At which biaxial strain in the (100) plane does the density of TiTaSi3Ge (C2) reach 7.64 g/cm³, within 0.02 g/cm³? PET-OMAD-S calculations in UPET answer this. Only -3.6, -2.4, -1.2 and 0 % are available as settings for the runs.

We begin with 0 %. The result is 7.37 g/cm³. We know that stretching a crystal usually lowers its density. With the current value too low, this points to −2.4 %, which yields 7.65 g/cm³. That is close enough to the target 7.64 g/cm³, and the search ends. It takes two runs in total.